For W3MoS8 (Imm2), the biaxial strain in the (010) plane is varied until the density comes to 7.53 g/cm³ within 0.02 g/cm³, with each run calculated by GFN1-xTB in tblite. Runs are possible only at the following settings: -3, -2, -1 and 0 %.

The first run, at 0 %, gives 7.29 g/cm³. Our value at this stage is too low, and stretching a crystal usually lowers its density. The next setting is therefore -1 %, with a result of 7.41 g/cm³. A straight line through the last two runs reaches the target at about -2.0 %. The nearest available setting is -2 %, which gives 7.54 g/cm³. This lies within the tolerance, so the search ends here.